# Locating a crystal with a specified transverse speed of sound among crystals of space group P-4m2 that contain arsenic

To find a crystal among 8 crystals of space group P-4m2 that contain arsenic with a transverse speed of sound of 2.99 km/s, within 0.04 km/s, the candidates were calculated one by one with PET-OMat-S+D3(BJ), using UPET. The search made use of the mean atomic mass, known for every candidate, as listed in the following table.

| candidate | mean atomic mass (u) |
|---|---|
| Al4AsP3 | 34 |
| Ga4Sb2AsP | 79 |
| AlGaIn2As4 | 78 |
| Ga2AsP | 61 |
| GaAlAs2 | 62 |
| AlInAs2 | 73 |
| ZrTiCo2As2 | 68 |
| Ga3InAs4 | 78 |

For crystals of space group P-4m2 that contain arsenic, a higher mean atomic mass had mostly coincided with a lower transverse speed of sound in earlier results, so candidates were selected with this in mind. The calculation for AlGaIn2As4, the first candidate, gave 2.42 km/s. As the result lay below the target, GaAlAs2 was taken next for its lower mean atomic mass of 62 u, and it gave 2.98 km/s. The search therefore ended with this crystal, which came within the tolerance of the target.